# Screening crystals that contain nitrogen for a specified band gap

Among 13 crystals that contain nitrogen, a band gap of 1.791 eV, within 0.090 eV, is sought. Each candidate is calculated in turn with LDA in Quantum ESPRESSO. Before these calculations, each structure was relaxed with rev-vdW-DF2. Each candidate is listed with its known mean atomic mass:

| candidate | mean atomic mass (u) |
|---|---|
| AlIn2B3N6 (P-6) | 31.09 |
| Al3B5N8 (Imm2) | 15.44 |
| Al2BN3 (Amm2) | 17.80 |
| GaInSbN (R3m) | 80.08 |
| B3SbN4 (P-6m2) | 26.28 |
| HgSiPN (P-6m2) | 68.41 |
| Ga2InBN4 (P3m1) | 40.14 |
| Ga3B3P2N4 (P3m1) | 29.96 |
| AlN (P-6m2) | 20.49 |
| AlGa3B2N6 (Amm2) | 28.48 |
| InBPN (P-6m2) | 42.65 |
| Al2GaBN4 (Pmm2) | 23.82 |
| Ga3B3As2N4 (P3m1) | 37.29 |

Within crystals that contain nitrogen, earlier results show mean atomic mass and band gap mostly moving in opposite directions, a higher mean atomic mass with a smaller band gap. This guides the search.

1. The first candidate is HgSiPN, with a band gap of 0.000 eV.
2. The value lies below the target, so Ga3B3As2N4 is chosen for its lower mean atomic mass, 37.29 u. It yields 0.000 eV.
3. The value falls short of the target, so the next candidate has a lower mean atomic mass. Al3B5N8, at 15.44 u, gives 2.267 eV.
4. The last two results, joined by a straight line, suggest a mean atomic mass of about 20.03 u. The nearest candidate still available is AlN at 20.49 u. It gives 1.795 eV.

This meets the target within the tolerance, so the search ends here with this crystal.